This search goes through 13 crystals that contain hafnium until one reaches a maximum zone-centre phonon frequency without LO shift of 154.8 cm⁻¹ within 30.0 cm⁻¹. Calculations use SevenNet-0 in SevenNet, one candidate at a time.

The table below lists the known mean atomic mass for every candidate.

```json
[
  {"candidate": "ZrHfAsC (P4/mmm)", "mean atomic mass (u)": 89.16},
  {"candidate": "HfIn2GeO7 (Cm)", "mean atomic mass (u)": 53.89},
  {"candidate": "KScHf2O6 (Amm2)", "mean atomic mass (u)": 53.70},
  {"candidate": "HfSi2SnO8 (I-4)", "mean atomic mass (u)": 40.11},
  {"candidate": "HfNiMo (Imma)", "mean atomic mass (u)": 111.04},
  {"candidate": "HfCo2MoSi2 (Pmc2_1)", "mean atomic mass (u)": 74.75},
  {"candidate": "HfZn2PbO6 (R3)", "mean atomic mass (u)": 61.24},
  {"candidate": "HfSiSn2O8 (P3m1)", "mean atomic mass (u)": 47.67},
  {"candidate": "HfTiSn2O6 (Pmm2)", "mean atomic mass (u)": 55.98},
  {"candidate": "HfTi2MoN4 (P4mm)", "mean atomic mass (u)": 53.28},
  {"candidate": "Zr3HfS8 (I-42m)", "mean atomic mass (u)": 59.05},
  {"candidate": "HfVIr6 (Fm-3m)", "mean atomic mass (u)": 172.84},
  {"candidate": "Mg2HfSnO6 (P4/mmm)", "mean atomic mass (u)": 44.18}
]
```

Earlier results for crystals that contain hafnium show that those with a higher mean atomic mass mostly have a lower maximum zone-centre phonon frequency without LO shift. This guides the choice of the next candidate.

The first candidate is HfZn2PbO6, with a maximum zone-centre phonon frequency without LO shift of 640.7 cm⁻¹. That is too high, so a crystal with a higher mean atomic mass comes next: HfNiMo, with a mean atomic mass of 111.04 u. It gives 273.9 cm⁻¹. The result is above the target. We move to a higher mean atomic mass and try HfVIr6 (172.84 u), which gives 157.2 cm⁻¹. With this result, the sought crystal is found and the search is complete.